Among 12 crystals that contain aluminium, we look for one with a minimum direct gap of 1.61 eV, to within 0.20 eV. Each candidate is calculated in turn, with G0W0@PBE in VASP. For the structures, we relied on a prior relaxation with PBEsol. Each candidate's mean atomic mass is known in advance, and the table lists it.

```
candidate	mean atomic mass (u)
AlBiO3 (cubic perovskite)	56.8
Al3AsP2 (I-4m2)	36.3
Al3GaO6 (R3)	24.7
AlBAs2 (R3m)	46.9
AlAgS2 (P3m1)	49.7
AlGaAsP (Pmm2)	50.7
NbAlO4 (P2_1/c)	30.6
Al2GaSbP2 (Imm2)	51.2
AlGa2BN4 (P3m1)	29.2
Al2GaInP4 (P3m1)	45.3
Ga3AlN4 (Pm)	36.5
YAlO3 (R-3c)	32.8
```

For crystals that contain aluminium, earlier results suggest a simple rule: a higher mean atomic mass mostly means a smaller minimum direct gap. We follow it here.

First up is AlGaAsP, with a minimum direct gap of 2.09 eV. The value is too high. Going to a higher mean atomic mass, the next candidate is Al2GaSbP2 at 51.2 u, giving 1.48 eV. That is within the tolerance, so the search is over.